Finding the biaxial strain in the (001) plane that gives TiSi3C4 (P-4m2) the wanted volume per atom

The question for TiSi3C4 (P-4m2) is which biaxial strain in the (001) plane puts its volume per atom at 11.111 Å³, allowing 0.030 Å³ either way. We find out with PBEsol calculations in VASP. Only the settings -2, -1, 0, +1 and +2 % were available for the calculations.

At 0 %, the first calculation gives 10.981 Å³. The value so far is too low. Since stretching a crystal usually gives it more volume, the next setting should lie on the side that corrects this, so we try +1 %, which gives 11.110 Å³. Since the result now agrees with the target within the tolerance, no further runs are needed.